### Finding the pressure at which GeSnO4 (Cmmm) has the desired lattice parameter c

At what pressure does the lattice parameter c of GeSnO4 (Cmmm) reach 3.119 Å, within 0.001 Å? This is determined by calculations with rev-vdW-DF2 in CP2K 2026.2. The runs are restricted to the settings 0, 2.5, 5 and 7.5 GPa. Intermediate values cannot be computed.

The initial run at 0 GPa gives a value of 3.128 Å.
The value obtained is too high. Physically, pressure usually shortens the lattice parameters. The search accordingly proceeds to 5 GPa, with a result of 3.111 Å.
The last two runs, joined by a straight line, point to about 2.6 GPa. At 2.5 GPa, the nearest setting available, the result is 3.119 Å.
The target is 3.119 Å, and this result falls within the tolerance. The search ends after three runs.